The question is simple: for which strain along [010] under uniaxial stress does the mean nearest-neighbour distance of GaInSbAs (Pmm2) come to 2.5770 Å, within a margin of 0.0004 Å? Calculations with PBEsol in GPAW supply the answer. The choice is limited, as the calculations can be carried out only at -2.25, -1.5, -0.75 and 0 %.

The first run, at 0 %, gives 2.5831 Å.

Because stretching a crystal usually moves its atoms apart, a value that is too high points towards -0.75 %. Running that setting yields 2.5801 Å.

If the last two results are joined by a straight line, the target lies at about -1.52 %. The nearest setting available, -1.5 %, gives 2.5771 Å.

This falls within the tolerance of the target, and the search ends after three runs.